Determination of the pressure at which Cu2Ag2PF (P4mm) attains a prescribed lattice parameter a

For Cu2Ag2PF (P4mm), the pressure is sought at which the lattice parameter a amounts to 3.68 Å, with a tolerance of 0.02 Å. Calculations with LDA in the unnamed plane-wave code serve to find it. The settings open to calculation are restricted to 0, 5, 10, 15 and 20 GPa.

A first calculation is made at 0 GPa, giving 4.16 Å.

The value obtained so far is too high. Since pressure usually shortens the lattice parameters, the next run is made at 5 GPa, which gives 3.78 Å.

The last step went in the right direction but not far enough, so the next run is made at 10 GPa. It gives 3.69 Å.

With this result the target of 3.68 Å is reached within the tolerance, and the search is ended.